The aim is the biaxial strain in the (0001) plane giving Si6SnPb (R3m) a volume per atom of 23.729 Å³, within 0.030 Å³, found by optB88-vdW calculations in CP2K 2026.2. The runs are restricted to -1.5, -1, -0.5 and 0 %.

At 0 % the result is 24.308 Å³. It is known that stretching a crystal usually gives it more volume. As the value obtained so far is too high, -1 % is chosen next and yields 23.935 Å³.

A linear estimate places the target at about -1.55 %. The run at the nearest setting, -1.5 %, yields 23.747 Å³. The target of 23.729 Å³ is thus met within the tolerance.